Matching a wanted maximum zone-centre phonon frequency without LO shift within crystals of space group P4/mmm

One candidate at a time, MACE-MPA-0 calculations in MACE give the maximum zone-centre phonon frequency without LO shift of 12 crystals of space group P4/mmm, until one reaches 260.2 cm⁻¹ within 5.0 cm⁻¹.

Each candidate's mean atomic mass is already available, as listed here.

```json
[
  {"candidate": "MnAl5Co2Ni2", "mean atomic mass (u)": 42.51},
  {"candidate": "Hf2VRh", "mean atomic mass (u)": 127.71},
  {"candidate": "Fe6NiCu", "mean atomic mass (u)": 57.16},
  {"candidate": "Y3Zn2Ag", "mean atomic mass (u)": 84.22},
  {"candidate": "BaSnSO2", "mean atomic mass (u)": 64.02},
  {"candidate": "KTi2BiSe6", "mean atomic mass (u)": 81.76},
  {"candidate": "MgGa6Pd", "mean atomic mass (u)": 68.63},
  {"candidate": "AlInIr6", "mean atomic mass (u)": 161.89},
  {"candidate": "Mn2NiAg", "mean atomic mass (u)": 69.11},
  {"candidate": "Ti2MnCo", "mean atomic mass (u)": 52.40},
  {"candidate": "La2Al8Mo", "mean atomic mass (u)": 53.60},
  {"candidate": "KLaRu2Se6", "mean atomic mass (u)": 85.40}
]
```

Among crystals of space group P4/mmm, a higher mean atomic mass has mostly gone with a lower maximum zone-centre phonon frequency without LO shift in earlier results, and the search uses this.

Starting with La2Al8Mo, we obtain a maximum zone-centre phonon frequency without LO shift of 314.9 cm⁻¹. Since the value exceeds the target, KTi2BiSe6 follows, with a higher mean atomic mass of 81.76 u. It yields 231.2 cm⁻¹. Based on a straight line through the last two values, the target lies at a mean atomic mass of approximately 72.00 u. The closest candidate not yet calculated is Mn2NiAg, at 69.11 u, and its result is 217.6 cm⁻¹. The calculation for Mn2NiAg moved away from the target. The mean atomic mass is therefore not the only guide, but the search goes on. Since the value falls short of the target, Fe6NiCu follows, with a lower mean atomic mass of 57.16 u. It yields 263.2 cm⁻¹. Its value matches the target of 260.2 cm⁻¹ within the tolerance, so this is the crystal the search looked for.